# Biaxial strain in the (10-10) plane and the Young's modulus of ZnSiN2 (P3m1): locating a target value

Find the biaxial strain in the (10-10) plane for which the Young's modulus of ZnSiN2 (P3m1) equals 244.6 GPa, within 0.5 GPa. The calculations use PBEsol and run in Quantum ESPRESSO 7.5. A calculation is possible at -1, 0, +1 and +2 %, but at no other setting.

Start with +1 %. The calculation returns 239.8 GPa. Too low. With one point we cannot tell which way to move. So we try 0 %. The result is 243.2 GPa. We moved in the right direction but fell short. We go on to -1 %. The result is 244.4 GPa. That is within the tolerance, and no further run is needed.